For LaLuO3 (Pnma), find the strain along [001] under uniaxial stress that gives a mean nearest-neighbour distance of 2.2363 Å, within 0.0006 Å. Method MACE-MPA-0+D3(BJ), program MACE. Choice of setting is restricted to 0, +1, +2 and +3 %.

First run at 0 %: 2.2237 Å.

Value too low. Because stretching a crystal usually moves its atoms apart, the search moves to +1 %. Result: 2.2288 Å.

The last step helped but fell short, so +3 % is next, giving 2.2360 Å.

The target of 2.2363 Å is met within tolerance, so the search stops here.